Selecting from crystals that contain germanium by bulk modulus

Among 12 crystals that contain germanium, the aim is a bulk modulus of 74.22 GPa within 5.00 GPa. Candidates are calculated one after another with PET-OMat-S in UPET.

Earlier calculations give the following values of volume per atom for the candidates.

```
candidate             volume per atom (Å³)
SiGeO4 (Cmmm)                         8.87
TiNbSiGe (Pmmn)                      16.04
AuPtGe8 (C222)                       19.06
NiPtGe (Pm)                          14.37
Si14GeSn (Cm)                        21.42
Ti2Nb3Ge3 (P6_3/mcm)                 16.42
La2Pt2SiGe (Imm2)                    22.89
NbGe3 (Pm-3n)                        17.22
MnPtGe (P6_3/mmc)                    15.39
Zn2CuAuGe2 (R3m)                     17.84
SiGe2SnO8 (Cmm2)                      9.99
Pt3RuSi3Ge (Pm)                      15.28
```

In earlier results for crystals that contain germanium, those with a larger volume per atom were mostly the ones with a lower bulk modulus. This is used to pick the next candidate.

A first calculation, for NbGe3, yields a bulk modulus of 113.23 GPa. The next candidate, Si14GeSn, has a larger volume per atom (21.42 Å³), as the last result was too high. It gives 79.16 GPa. This is the crystal that was looked for, and the search ends here.